**Identifying a crystal with a prescribed ionisation energy among films with (001) faces**

The goal was to identify which of 13 films with (001) faces has an ionisation energy of 6.6 eV to within 0.1 eV. For this purpose, the ionisation energy was calculated with PBEsol in VASP 6.6.1, one candidate after another.

The candidates and their mean nearest-neighbour distance, taken from earlier calculations, are summarised in the following table.

| candidate | crystal structure | film | mean nearest-neighbour distance (Å) |
|---|---|---|---|
| ZnSi2SnO6(001) | C2/c | 5.1 Å | 1.6954 |
| HfSO(001) | P2_13 | 8.5 Å | 2.1347 |
| MgSnS2(001) | – | 10 Å, Sn at the surface | 2.5791 |
| TiGeO4(001) | P2_1/c | 7.4 Å | 1.8426 |
| ZrHfO4(001) | – | 8 Å, O at the surface | 2.0091 |
| Ba2SnO4(001) | – | 13 Å, Ba at the surface | 2.2567 |
| RbCl(001) | rock salt | 6.5 Å | 3.2211 |
| SrO(001) | rock salt | 12.8 Å | 2.5070 |
| InAuCl2(001) | – | 9 Å, Au at the surface | 2.4152 |
| ZnP2(001) | – | 14 Å, P at the surface | 2.2224 |
| InAs(001) | Pa-3 | 3.7 Å | 2.5912 |
| NbNO(001) | P2_1/c | 7.6 Å | 1.9268 |
| Ta2O5(001) | C2/c | 13.4 Å | 1.8796 |

Earlier results for films with (001) faces link a larger mean nearest-neighbour distance to a lower ionisation energy in most cases, and this tendency served as a guide in choosing among them.

The first candidate, SrO(001), gives an ionisation energy of 3.6 eV. This is below the target, so we turned to a crystal with a smaller mean nearest-neighbour distance, namely ZnSi2SnO6(001) (1.6954 Å), which gives 6.8 eV. Going by a linear estimate through the last two results, the target lies at a mean nearest-neighbour distance near 1.7461 Å. Among the remaining crystals, TiGeO4(001) is closest with 1.8426 Å, and it gives 6.6 eV. With agreement within the tolerance, this crystal is the one sought, found after three runs.